To find the pressure at which Co3PdSi4 (R3) attains a density of 7.571 g/cm³, within 0.020 g/cm³, we performed a series of PBEsol calculations with VASP 6.6.1. Since runs are possible only at 0, 4, 8, 12 and 16 GPa, the answer is restricted to these values.

Starting at 0 GPa, we obtain 7.225 g/cm³. It is known that pressure raises the density. As the current result was too low, this pointed to 4 GPa as the next setting, and the run there gave 7.350 g/cm³. From a linear estimate through the previous two runs, the target should lie at about 11.1 GPa. The closest setting that can be used is 12 GPa, and it gives 7.579 g/cm³. The result is thus within the tolerance, and the search concluded after three runs in total.